At which biaxial strain in the (0001) plane does NiRu (R-3m) have a mean nearest-neighbour distance of 2.561 Å? Tolerance 0.001 Å. Runs use SevenNet-0 in SevenNet 0.13.0. The available settings are -1, 0, +1 and +2 %. Nothing in between can be run.

Initial setting 0 %. Got 2.566 Å. Value too high so far. Direction unknown, so tried +1 %. Got 2.561 Å. This is within the tolerance of the target. The search ends.